The target is a lattice parameter a of 3.948 Å for Al2AsP (P3m1), with a tolerance of 0.002 Å. Runs with PBE in VASP 6.6.1 are made at different values of the pressure until it is met. Runs can be carried out at 0, 0.5, 1, 1.5 and 2 GPa, and at no other setting.

At 1.5 GPa, the first calculation gives 3.939 Å. Because pressure usually shortens the lattice parameters, the search can respond to a value that is too low in a definite way. It continues with 0.5 GPa. That run gives 3.955 Å. Drawing a straight line through the two latest points places the target near 0.94 GPa. The run is made at 1 GPa, the nearest available setting, and gives 3.947 Å. The target of 3.948 Å is thus met within the tolerance. The search ends after three runs.